We have 11 crystals of space group P4/mmm and want the one with a density of 8.4 g/cm³, allowing 0.4 g/cm³. The density is calculated with AM05 in VASP 6.6.1 for one candidate at a time. The following table gives the known mean atomic mass for each candidate.

| candidate | mean atomic mass (u) |
|---|---|
| TiInCN | 47.2 |
| VPt | 123.0 |
| TaAlIr2 | 148.1 |
| TiNbAl2Ru4 | 74.9 |
| In2Co | 96.2 |
| ZrSnPb2O6 | 72.0 |
| NaLiSc2Se4 | 54.5 |
| In2Ir | 140.6 |
| Sr2ZrSnO6 | 48.1 |
| Cs2NaBiF6 | 61.2 |
| Ba2ZrGeO6 | 53.5 |

Earlier results tell us something useful here: among crystals of space group P4/mmm, the density is mostly higher when the mean atomic mass is higher. The choice of candidates follows this trend. For Cs2NaBiF6, our first candidate, the calculation gives 4.9 g/cm³. We need a higher result, which points to a higher mean atomic mass. In2Co, with 96.2 u, gives 8.5 g/cm³. This is within the tolerance, so this crystal is the one we were looking for.